### Search over biaxial strain in the (001) plane for a set mean nearest-neighbour distance in ZnFeSeS (Cm)

For ZnFeSeS (Cm), at which biaxial strain in the (001) plane does the mean nearest-neighbour distance come to 2.3794 Å within 0.0010 Å? This is settled by PBE calculations in VASP. The set-up allows 0, +0.8, +1.6 and +2.4 % only, so any answer has to come from one of these.

Starting at +0.8 %, the result is 2.3608 Å. Current result too low. Physically, stretching a crystal usually moves its atoms apart. That points towards +1.6 %, which returns 2.3703 Å. Drawing a straight line through the last two points puts the target near +2.37 %. We run the nearest available setting, +2.4 %, and get 2.3800 Å. This meets the target of 2.3794 Å to within the tolerance, and the search ends.

The runs above are tabulated here in the sequence they were done.

```
strain (%)  mean nearest-neighbour distance (Å)
0.8                                      2.3608
1.6                                      2.3703
2.4                                      2.3800
```